Out of 12 crystals that contain tin, we look for one with a density of states near the Fermi level of 0.355 states/eV per atom, within 0.020 states/eV per atom, and compute the density of states near the Fermi level one candidate at a time with PBEsol in VASP 6.6.1. Before these calculations, we relax the crystal structures with a different method, PBE+D3(BJ).

The mean atomic mass is known for each crystal, and we list it below:

| candidate | mean atomic mass (u) |
|---|---|
| VSn2Se3S3 (P3m1) | 69.05 |
| TiSnTe4 (P3m1) | 112.83 |
| TiSnPbC (Pmm2) | 96.45 |
| Sn3Te2Se4 (P-3m1) | 103.02 |
| Ge3SnC4 (P3m1) | 48.08 |
| NbSnTe4 (P3m1) | 120.34 |
| MoSnSe2S2 (Pm) | 72.79 |
| TaSnTe4 (P3m1) | 135.01 |
| TiSnSe4 (C2/m) | 80.41 |
| HfSnSe2S2 (Cm) | 86.54 |
| VSnTe4 (P3m1) | 113.34 |
| VSnSe2S2 (P-6m2) | 65.29 |

Here the mean atomic mass helps us. For crystals that contain tin, earlier results show that a higher mean atomic mass mostly means a higher density of states near the Fermi level, so we pick candidates accordingly.

First up is VSnTe4. It comes out at 0.756 states/eV per atom. The result is above the target, so we go for a lower mean atomic mass. With VSn2Se3S3, at 69.05 u, we get 0.249 states/eV per atom. Fitting a straight line to the last two results, we land at a mean atomic mass of roughly 78.31 u. Among those left, TiSnSe4 is closest with 80.41 u, and it gives 0.350 states/eV per atom. Here we find it: this is the crystal we are after.